The goal is a crystal with a mean nearest-neighbour distance of 2.30 Å, within 0.02 Å, from a pool of 9 crystals of space group Fm-3m that contain fluorine. Calculations with PBEsol, run in Quantum ESPRESSO 7.5, check the candidates one by one.

What is known in advance is the mean atomic mass of each candidate, given in the following table.

```
candidate	mean atomic mass (u)
Cs2SBrF6	49
NaPF6	21
NaAsF6	26
NaNF6	19
NaSbF6	32
Rb2KScF6	37
NaBiF6	43
Cs2SeBrF6	54
Rb2KFeF6	38
```

Earlier results for crystals of space group Fm-3m that contain fluorine show that those with a higher mean atomic mass mostly have a larger mean nearest-neighbour distance. This guides the choice of the next candidate.

The search starts with NaNF6, whose mean nearest-neighbour distance turns out to be 1.65 Å.

That is too low, so the next candidate should have a higher mean atomic mass: Cs2SBrF6, at 49 u. It gives 2.22 Å.

If the last two results are joined by a straight line, the target falls at a mean atomic mass of roughly 53 u. Of the remaining crystals, Cs2SeBrF6 (54 u) is nearest, and it yields 2.31 Å.

That matches the target of 2.30 Å within the tolerance, so the search ends with this crystal.